At what pressure does the volume per atom of InSb (zinc blende) reach 24.2 Å³, within 0.5 Å³? Calculations with r2SCAN in the unnamed code answer the question. The calculations could be run only at -2, -1, 0, 3, 7, 15, 30, 50, 75 and 100 GPa.

We start at 0 GPa. The result is 35.2 Å³. A known effect guides the next step: pressure lowers the volume per atom. The value so far is too high. So the search moves to 3 GPa. That run gives 33.2 Å³. Drawing a straight line through the last two results points to about 16.5 GPa. The closest setting we can use is 15 GPa. It gives 28.6 Å³.

Following a straight line through the last two points leads to about 26.5 GPa. The nearest setting on offer is 30 GPa, and it yields 25.5 Å³. That was the right direction, just too short a step. So we push on to 50 GPa. The result is 23.0 Å³. The search ends without a match. Settings 30 GPa and 50 GPa are neighbours, and the target of 24.2 Å³ lies between their results. Neither result is within the tolerance, though. The closer of the two is 50 GPa, at 23.0 Å³. A straight line between them would reach the target at about 40.4 GPa.